The task is to pick, from 13 crystals of space group P-6m2, a crystal with a formation energy of -2.6547 eV/atom within 0.1000 eV/atom. We calculate the formation energy with r2SCAN in the unnamed code, one candidate at a time. Earlier calculations provide the mean nearest-neighbour distance of each candidate, and we list these values here.

```json
[
  {"candidate": "ScAlN2", "mean nearest-neighbour distance (Å)": 2.0348},
  {"candidate": "TiCo6Mo", "mean nearest-neighbour distance (Å)": 2.4424},
  {"candidate": "Al3In", "mean nearest-neighbour distance (Å)": 2.8524},
  {"candidate": "Zr5C2N3", "mean nearest-neighbour distance (Å)": 2.3298},
  {"candidate": "Si2GeSn", "mean nearest-neighbour distance (Å)": 2.4587},
  {"candidate": "Sc2InCuO4", "mean nearest-neighbour distance (Å)": 2.0206},
  {"candidate": "KSrCO3F", "mean nearest-neighbour distance (Å)": 1.8280},
  {"candidate": "K2ZnCdP2", "mean nearest-neighbour distance (Å)": 2.7984},
  {"candidate": "VWN2", "mean nearest-neighbour distance (Å)": 2.1168},
  {"candidate": "TaNb4C2N3", "mean nearest-neighbour distance (Å)": 2.2240},
  {"candidate": "InCu6Sn", "mean nearest-neighbour distance (Å)": 2.6035},
  {"candidate": "Cs3Ag3Bi2", "mean nearest-neighbour distance (Å)": 3.2860},
  {"candidate": "RuMo3N4", "mean nearest-neighbour distance (Å)": 2.1121}
]
```

Earlier results help here. Among crystals of space group P-6m2, those whose mean nearest-neighbour distance is larger mostly have a formation energy that is higher, and this guides the choice.

Starting with Si2GeSn, we obtain 0.1333 eV/atom. The result is too high. Following the rule of thumb, we pick KSrCO3F, which has a smaller mean nearest-neighbour distance of 1.8280 Å, and obtain -2.6180 eV/atom. This is the crystal we wanted, and the search ended after two runs.